We search among 12 films that contain sulfur for one with an electron affinity of 4.467 eV within 0.050 eV, computing one candidate after the other with LAK in VASP. All structures were relaxed with PBE before these calculations.

Earlier calculations give the band gap of each candidate, as the following table lists.

```
candidate,crystal structure,film,band gap (eV)
CdZnS2(11-20),R3m,8.0 Å,2.615
Rh2S3(0001),R-3c,10.6 Å,0.621
CuAgS(010),Cmcm,3.4 Å,1.565
CoSbS(001),P2_13,11.7 Å,0.495
LaBiS3(11-20),P3m1,4.6 Å,1.975
Cd4HgS5(100),I-4m2,6.3 Å,1.855
Cd3TeSeS(100),Imm2,8.9 Å,1.585
Cd3Se2S(110),Cmc2_1,12.7 Å,1.943
TaTlS3(010),Pnma,3.5 Å,1.675
NaBiSeS(11-20),R3m,8.3 Å,2.104
CdHgTeS(11-20),–,"8 Å, Te at the surface",1.049
MgCdS2(11-20),P3m1,8.2 Å,3.145
```

We let earlier results guide the choice: for films that contain sulfur, the electron affinity is mostly smaller where the band gap is larger.

The first candidate is Cd3TeSeS(100), and its electron affinity comes out as 4.085 eV. The result falls short of the target. Next comes CdHgTeS(11-20), whose band gap is smaller at 1.049 eV, and it yields 3.945 eV. CdHgTeS(11-20) goes against the rule of thumb and moves away from the target. The band gap alone does not decide, and we go on. Since the value is too low, we choose CoSbS(001), with a smaller band gap of 0.495 eV, and obtain 4.438 eV. That matches the target 4.467 eV within the tolerance, and the search stops at this crystal after three runs.